# Matching a required surface energy within a set of films that contain cadmium

The objective was a surface energy of 0.744 J/m², within 0.020 J/m², from one of 10 films that contain cadmium. Candidates were calculated one after another in MACE 0.3.16 with MACE-MPA-0. Earlier calculations had given the following values of mean nearest-neighbour distance for the candidates.

| candidate | crystal structure | film | mean nearest-neighbour distance (Å) |
|---|---|---|---|
| Mg4CdS5(11-20) | R3m | 8.1 Å | 2.41 |
| ZnCd2S3(11-20) | P3m1 | 6.1 Å | 2.42 |
| Zn3CdHg2Se6(010) | Cm | 12.7 Å | 2.52 |
| CdS(11-20) | wurtzite | 10.3 Å | 2.53 |
| ZnCdSeS(11-20) | P3m1 | 6.2 Å | 2.40 |
| CdHg2Te2Se(11-20) | P3m1 | 9.2 Å | 2.74 |
| CdBiS2Br(110) | C2/m | 7.8 Å | 2.60 |
| MgZn3Cd2O6(10-10) | P31m | 15.3 Å | 2.01 |
| MgCd3HgTe5(100) | Imm2 | 7.0 Å | 2.81 |
| MgZnCdO3(11-20) | P3m1 | 6.7 Å | 1.97 |

Among films that contain cadmium, earlier data showed mean nearest-neighbour distance and surface energy mostly moving in opposite directions: a larger mean nearest-neighbour distance usually meant a lower surface energy. Candidates were picked accordingly.

ZnCdSeS(11-20) was calculated first. Its surface energy came out at 0.311 J/m². With the result too low, the search moved to a smaller mean nearest-neighbour distance: MgZnCdO3(11-20) (1.97 Å), which gave 0.842 J/m². The last two results, joined by a straight line, indicated a mean nearest-neighbour distance of roughly 2.05 Å. The next candidate was MgZn3Cd2O6(10-10) (2.01 Å), giving 0.692 J/m². The search was closed after three runs with no crystal found. The guiding rule and the results placed the required mean nearest-neighbour distance between 1.97 Å and 2.01 Å. No remaining candidate had a mean nearest-neighbour distance in that interval. The nearest value recorded was 0.692 J/m², for MgZn3Cd2O6(10-10).